Effective hole mass of KNaCl2 (P-3m1) as a function of biaxial strain in the (0001) plane

The biaxial strain in the (0001) plane at which KNaCl2 (P-3m1) has an effective hole mass of 1.494 mₑ (tolerance 0.005 mₑ) is determined from a series of PBEsol calculations with FLEUR. The calculations used structures previously relaxed with PBE. Calculations are available only at -0.75, 0, +0.75 and +1.5 %.

The search begins at 0 % with a result of 1.480 mₑ. The result lies below the target. To find out which way the value moves, a run at -0.75 % is made, giving 1.449 mₑ. Wrong direction. Reversing to +0.75 % yields 1.506 mₑ. The target 1.494 mₑ lies between the results for 0 % and +0.75 %, which are adjacent settings. Neither is within the tolerance. Of the two, +0.75 % is closer (1.506 mₑ). A straight line between them gives about +0.40 % for the target.